Task: tune the biaxial strain in the (010) plane until GeSnO4 (Pmn2_1) has a density of 6.71 g/cm³, within 0.01 g/cm³. All runs are rigid-ion Morse in LAMMPS 22 Jul 2025. The available settings are limited to -3, -2, -1 and 0 %, and the answer must be sought among these.

At 0 % the first run comes out at 6.64 g/cm³. −1 % is the next setting to try, since the current value is too low and stretching a crystal usually lowers its density. It comes out at 6.71 g/cm³. That matches 6.71 g/cm³ within the tolerance. Search finished.